The aim is the biaxial strain in the (11-20) plane that brings the in-plane stress of TaNbC (P-3m1) to 7.13 GPa within 0.70 GPa. The calculations use PBE in the unnamed plane-wave code. Calculations are available only at -1.5, -0.75, +0.75 and +1.5 %.

We begin at +0.75 %, which gives 3.49 GPa.

The value so far is too low. Since more stretching needs more tensile stress, the next run used +1.5 %, which gave 6.87 GPa.

With this, the search for 7.13 GPa is complete after two runs.